Using PET-MAD-S 1.6+D3(BJ) in UPET, I calculated the mean nearest-neighbour distance for one candidate at a time, to find which of 11 crystals of space group P-4m2 reaches 2.54 Å within 0.02 Å. Below is the mean atomic mass of every candidate, which did not need to be calculated:

| candidate | mean atomic mass (u) |
|---|---|
| ZrHfO4 | 56 |
| In4SbAsP2 | 90 |
| LiIn3P2Te2 | 84 |
| Cd2TeSe | 108 |
| LuNbO4 | 55 |
| Al2SbAs | 63 |
| HgICl | 121 |
| Ti2Pt2SiGe | 98 |
| Ga2PN | 46 |
| GaAlP2 | 40 |
| Ga3CuP2Te2 | 74 |

Among crystals of space group P-4m2, a higher mean atomic mass has mostly gone together with a larger mean nearest-neighbour distance in earlier results, and this guided the search. Starting with LiIn3P2Te2, I obtained a mean nearest-neighbour distance of 2.61 Å. As the value was too high, I moved to Al2SbAs, whose mean atomic mass of 63 u is lower. It gave 2.53 Å. This is the crystal sought. The search took two runs in total.